Which of 12 crystals that contain gallium has a formation energy of -0.4491 eV/atom, within 0.0300 eV/atom? The formation energy is calculated with PBE in Quantum ESPRESSO 7.5, one candidate at a time.

Candidates, with their mean atomic mass as already known:

| candidate | structure | mean atomic mass (u) |
|---|---|---|
| Ga7InAs7P | Cm | 72.39 |
| YGa3N4 | Cmmm | 44.26 |
| Al2Ga2P3N | Cm | 37.54 |
| Al2Ga2SbN3 | P3m1 | 44.65 |
| Ti2AlGa | Pmmm | 48.11 |
| Al5GaIn2O12 | P1 | 31.31 |
| GaInAs2 | P3m1 | 83.60 |
| GaBi | CsCl type | 139.35 |
| GaInSbN | R3m | 80.08 |
| GaSb3N4 | P-43m | 61.38 |
| Al2Ga2InSb5 | R3m | 91.70 |
| Al3Ga2Sb4As | R3m | 78.24 |

The search is guided by earlier results for crystals that contain gallium, in which a higher mean atomic mass mostly came with a higher formation energy.

First, Al2Ga2P3N is calculated. Result: -0.5220 eV/atom. Below target, so the next candidate is Al2Ga2SbN3, with a higher mean atomic mass of 44.65 u. It gives -0.6270 eV/atom. Al2Ga2SbN3 moved the value away from the target. The mean atomic mass is therefore not the only factor, and the search continues. Since the value is below the target, the search moves to a higher mean atomic mass. Ti2AlGa, at 48.11 u, yields -0.4395 eV/atom. With this result inside the tolerance, the crystal is identified and the search is complete after three runs.